**TaPtSe4 (P2/m): choosing the pressure to reach a target lattice parameter a**

For TaPtSe4 (P2/m), we search for the pressure that brings the lattice parameter a to 5.53 Å within 0.01 Å. Each run is a PBE+D3(BJ) calculation in VASP 6.6.1. Only the settings 0, 1, 2 and 3 GPa can be computed, and the search is restricted to these values.

Our starting point is 0 GPa, which gives 5.74 Å. The result so far is too high, and pressure usually shortens the lattice parameters. On that basis the search continues with 1 GPa, which returns 5.65 Å. Following a straight line through the last two runs leads to roughly 2.3 GPa. The closest available setting, 2 GPa, yields 5.58 Å. A straight line through the last two runs reaches the target at about 2.7 GPa. The nearest available setting is 3 GPa, which gives 5.52 Å. The result lies within the tolerance, which completes the search after four runs.